Which crystal fits? A target band gap among crystals of two elements

This search covers 14 crystals of two elements. The goal is a band gap of 1.70 eV, within 0.20 eV. Candidates are calculated one at a time with r2SCAN in the unnamed plane-wave code.

The table below lists the candidates with their known mean atomic mass.

| candidate | structure | mean atomic mass (u) |
|---|---|---|
| IrO | zinc blende | 104.11 |
| Rh2O3 | R-3c | 50.76 |
| PbS | R3m | 119.63 |
| PbF2 | Pnma | 81.73 |
| TaAs | I4_1md | 127.94 |
| OsTe | zinc blende | 158.91 |
| Al2O3 | Cmcm | 20.39 |
| ZrS2 | fluorite | 51.78 |
| YSn3 | Cu3Au type | 111.26 |
| AgBr | rock salt | 93.89 |
| NaH | NiAs type | 12.00 |
| Li2S | Pn-3m | 15.31 |
| Zr3W | Fm-3m | 114.38 |
| YFe2 | Fd-3m | 66.87 |

We know something about crystals of two elements from earlier results. When their mean atomic mass rises, their band gap mostly falls. So a candidate with a higher mean atomic mass likely has a smaller band gap.

First comes PbF2. The calculated band gap is 4.79 eV. We are above the target. Next is TaAs, with a higher mean atomic mass of 127.94 u. Its result is 0.00 eV. Draw a straight line through the last two points. It meets the target at a mean atomic mass of about 111.54 u. We take YSn3, with 111.26 u, which gives 0.00 eV. This is too low. So we pick a crystal with a lower mean atomic mass: AgBr, with 93.89 u. It gives 1.29 eV. The search ends here without a match. Based on the results so far and the rule that guided the search, the wanted crystal should have a mean atomic mass between 81.73 u and 93.89 u. None of the untried candidates has a mean atomic mass in that range. The closest result was that of AgBr, with 1.29 eV. The search took four runs in total.